### The biaxial strain in the (0001) plane needed for a given density of Al10Cu4Ru (R-3m)

Here I looked for the biaxial strain in the (0001) plane that gives Al10Cu4Ru (R-3m) a density of 4.18 g/cm³, allowing a deviation of 0.01 g/cm³. All runs used MACE-MPA-0 in MACE 0.3.16. Keep in mind that we can only run the calculations at 0, +0.8, +1.6 and +2.4 %, so the answer has to be one of those settings.

I started at 0 %, which gives 4.23 g/cm³. The current result is too high, and stretching a crystal usually lowers its density. Putting those two together, the next setting to try was +0.8 %. It gave 4.19 g/cm³. That is within the tolerance, so the search stops here.